### Band gap of MgZn3O4 (Pm) as a function of share of Zn replaced by Cd

Calculations with r2SCAN in VASP were used to find the share of Zn replaced by Cd that brings the band gap of MgZn3O4 (Pm) to 0.46 eV within 0.06 eV. Within this data set, the setting takes the values 0, 16.7, 50, 83.3 and 100 % only.

The search starts at 50 %, with a result of 0.98 eV. The value is too high. To determine the direction of change, a second run at 83.3 % was made, which gives 0.63 eV. A linear estimate based on the last two runs gives about 99 %. Of the available settings, 100 % is closest. It yields 0.49 eV. The result agrees with the target of 0.46 eV within the tolerance, so no further runs were made.